Searching among crystals that contain silicon for a target minimum direct gap

Which of these 11 crystals that contain silicon has a minimum direct gap of 1.2 eV, within 0.2 eV? To answer that, the candidates were calculated one at a time with GLLB-SC in GPAW. The structures were not relaxed with the same method. That step had been done with PBEsol beforehand. The table below gives the mean atomic mass of each candidate, which was known in advance.

| candidate | structure | mean atomic mass (u) |
|---|---|---|
| Ge2SiN4 | P2_1/m | 33 |
| Si2GeN4 | Imma | 26 |
| HfSi5N8 | Pm | 31 |
| Zr3Si3N8 | Pm | 34 |
| RuSi | P2_13 | 65 |
| Hf2TiSiO8 | I-4m2 | 47 |
| SnSiO4 | P2_1/c | 35 |
| Si4GePbN8 | F-43m | 36 |
| Si3Ge3N8 | C2 | 30 |
| SrLi2SiO4 | P3_121 | 24 |
| Si2PbN4 | Imma | 46 |

A helpful pattern from earlier work on crystals that contain silicon is that those with a higher mean atomic mass mostly have a smaller minimum direct gap. We can use that to decide which candidate to try.

1. The search begins with Si4GePbN8. Its minimum direct gap is 3.2 eV.
2. The value is too high. Going to a higher mean atomic mass leads to Si2PbN4 at 46 u, which gives 1.1 eV.

This is close enough to the target of 1.2 eV, so the search ends here, after two runs.